Calculations with PET-OMat-S+D3(BJ) in UPET are used to find, among 12 crystals of space group I-42m, a crystal with a mean nearest-neighbour distance of 2.5989 Å, within 0.0200 Å. The candidates are treated one at a time.

The mean atomic mass of each candidate is already known and is listed in the following table.

| candidate | mean atomic mass (u) |
|---|---|
| MgCu2GeTe4 | 91.8 |
| Cd4TeSeS2 | 90.0 |
| YAlIn2N4 | 50.2 |
| TlAgHg2Te4 | 153.0 |
| Cu2ZnSnS4 | 54.9 |
| CaZn3O4 | 37.5 |
| Al3InP4 | 40.0 |
| GeSn3S8 | 57.1 |
| Ga4Sb2AsP | 78.5 |
| Zr3GeO8 | 39.5 |
| Al4Sb2AsP | 57.2 |
| Zn2GaAgSe4 | 78.0 |

The choice of candidates draws on earlier results for crystals of space group I-42m, which indicate that a higher mean atomic mass mostly goes together with a larger mean nearest-neighbour distance.

For Cu2ZnSnS4, the first crystal considered, the mean nearest-neighbour distance comes out as 2.3054 Å. This value is too low, so a crystal with a higher mean atomic mass is considered next: MgCu2GeTe4, whose mean atomic mass is 91.8 u. It gives 2.5908 Å. The deviation from the target lies within the tolerance. This crystal is accordingly the one sought, found after two runs.